**Screening crystals of space group P-42m for a specified effective electron mass**

Among 16 crystals of space group P-42m, an effective electron mass of 0.84 mₑ (tolerance 0.03 mₑ) is sought. Each candidate is calculated in turn with r2SCAN using GPAW 26.7.0.

Candidates and their band gap, from prior calculations:

| candidate | band gap (eV) |
|---|---|
| Cd4TeSe2S | 0.9 |
| Si14GeSn | 0.5 |
| NaLiTiCu2Se4 | 1.5 |
| Al4SbAsP2 | 0.9 |
| Ba3CaZr4O12 | 4.0 |
| CaZn6CdS8 | 2.5 |
| AlGaIn2As4 | 0.8 |
| Al4Bi2SbAs | 0.8 |
| CaCdHg6S8 | 0.6 |
| ZnIn2S4 | 2.0 |
| ZnIn2Se4 | 1.4 |
| AlIn7P8 | 1.3 |
| Cd4Te2SeS | 0.9 |
| Zr3HfO8 | 4.8 |
| In2CdSe4 | 1.3 |
| Al2GaInN4 | 2.4 |

Trend from earlier results, limited to crystals of space group P-42m: larger band gap, mostly larger effective electron mass. Candidates are picked accordingly. The first candidate is ZnIn2S4, with a calculated effective electron mass of 0.20 mₑ. The value is below the target, so Ba3CaZr4O12 comes next. Its band gap, 4.0 eV, is larger, and its result is 0.69 mₑ. A straight line through the last two results puts the target at a band gap of about 4.6 eV. Of the remaining candidates, Zr3HfO8 comes nearest, with 4.8 eV. It gives 0.85 mₑ. This is the crystal sought, and the search ends.